## The effective electron mass of crystals that contain gallium and the search for a target value

Sought: a crystal among 8 crystals that contain gallium with an effective electron mass of 0.08 mₑ, to within 0.01 mₑ. Calculations use PBE+D4 in VASP, one candidate after another. The calculations start from structures already relaxed with PBE+D3(BJ). Earlier calculations supply the minimum direct gap for all candidates, which are listed here.

| candidate | minimum direct gap (eV) |
|---|---|
| Ga4TeSe2S (P3m1) | 0.3 |
| Ga2TeSe (P3m1) | 0.3 |
| GaIn3Se3S (Cm) | 0.5 |
| Ga4TeSe3 (P3m1) | 0.4 |
| Ga3InS4 (P3m1) | 1.3 |
| Ga3InSe3S (P3m1) | 0.6 |
| Ga3InSe4 (P3m1) | 0.6 |
| Ga2In2Se3S (P3m1) | 0.6 |

Earlier results for crystals that contain gallium show that those with a larger minimum direct gap mostly have a larger effective electron mass, and this guides the choice. The first calculation, for Ga3InS4, gives 0.18 mₑ. That lies above the target. Choosing a smaller minimum direct gap leads to Ga2TeSe, at 0.3 eV, which gives 0.07 mₑ. This crystal meets the target within the tolerance, which ends the search.